Identification of a crystal with a prescribed maximum zone-centre phonon frequency without LO shift among crystals that contain phosphorus

Which of 16 crystals that contain phosphorus has a maximum zone-centre phonon frequency without LO shift of 905.3 cm⁻¹, to within 20.0 cm⁻¹, is determined by calculating one candidate after another with r2SCAN+D4 in the unnamed code.

The following table lists the volume per atom of the candidates as determined in earlier calculations.

```
candidate  structure  volume per atom (Å³)
Al2AsP           R3m                21.480
InP         wurtzite                25.507
RbPF6            R-3                13.877
Zn2GaPN4         I-4                10.483
Li4PH         I4_1/a                14.198
Al4GaAsP4        R3m                20.743
GaIn2Sb2P       P3m1                29.510
Ga2AsP           R3m                21.208
Ga2AsP          P3m1                21.211
Al4AsP3         Amm2                20.915
Al3BP4         P-43m                17.981
SiBPN4            R3                11.655
In2AsP          P3m1                26.820
AgBiPI           R3m                26.842
Ga2BP3          Imm2                16.869
In2AsP         I-42d                26.809
```

Earlier results for crystals that contain phosphorus show that those with a larger volume per atom mostly have a lower maximum zone-centre phonon frequency without LO shift. This was used to guide the choice of candidates.

1. Starting with InP, a value of 336.7 cm⁻¹ is obtained.
2. A crystal with a smaller volume per atom is required because the result lies below the target. Li4PH, with a volume per atom of 14.198 Å³, is calculated next and gives 911.5 cm⁻¹.

This is within the tolerance of the target, 905.3 cm⁻¹, and this crystal is therefore identified as the one sought. The search ended after two runs.